Finding the strain along [100] under uniaxial stress that gives SnPb3Se2S2 (Pmmm) a target density

Find the strain along [100] under uniaxial stress for which the density of SnPb3Se2S2 (Pmmm) is 7.14 g/cm³, to within 0.01 g/cm³. The density comes from PBE calculations in VASP. The available settings are -3, -2, -1 and 0 %. There are no runs at any other setting.

Starting point: 0 %, which gives 7.10 g/cm³.

The value so far is too low. Since stretching a crystal usually lowers its density, the next setting to try is -2 %, on the side that this points to. It gives 7.16 g/cm³.

A straight line through the last two runs reaches the target at about -1.3 %. The nearest available setting is -1 %, which gives 7.13 g/cm³.

So -1 % is the answer, with 7.13 g/cm³. We needed three runs.